# Finding the biaxial strain in the (111) plane that gives CuPd (CsCl type) the wanted density

The task here is to find the biaxial strain in the (111) plane at which CuPd (CsCl type) has a density of 10.871 g/cm³, allowing 0.010 g/cm³ either way. The calculations use r2SCAN in the unnamed plane-wave code. For this question, I am limited to -1.5, -1, -0.5 and 0 %.

I start with a run at 0 % and obtain 10.665 g/cm³. My result is too low at this point. Since stretching a crystal usually lowers its density, the next setting should be -0.5 %. It gives 10.733 g/cm³. Fitting a straight line through the two latest runs, I estimate -1.51 %. At -1.5 %, the closest setting available, the value is 10.865 g/cm³. I have reached the target of 10.871 g/cm³: -1.5 % gives 10.865 g/cm³, and the search needed three runs.